The aim is to find the pressure at which CaSn2PbO6 (Pmm2) has a minimum direct gap of 3.4 eV, to within 0.1 eV. Calculations were carried out with r2SCAN in VASP 6.6.1. The setting may take the values 0, 3, 6 and 12 GPa and no others.

The search begins at 0 GPa, where the result is 3.1 eV.

With the first run at the outermost setting and its value too low, only settings on the opposite side are left to consider. The next run, at 3 GPa, gives 3.4 eV. The result is within the tolerance, so no further runs are needed. The search required two runs in total.